We determine the biaxial strain in the (0001) plane at which Zr3CN2 (P-3m1) attains a volume per atom of 12.48 Å³ to within 0.03 Å³, using PBEsol in VASP. No setting other than -2, -1, 0, +1 and +2 % can be sampled.

The search begins at 0 %, with a result of 12.14 Å³.

The value obtained so far is too low. It is known that stretching a crystal usually gives it more volume, so the search moves to +1 % and obtains 12.30 Å³.

A linear estimate from the last two points places the target near +2.1 %. We run the closest setting, +2 %, and obtain 12.47 Å³.

This value falls inside the tolerance, which concludes the search.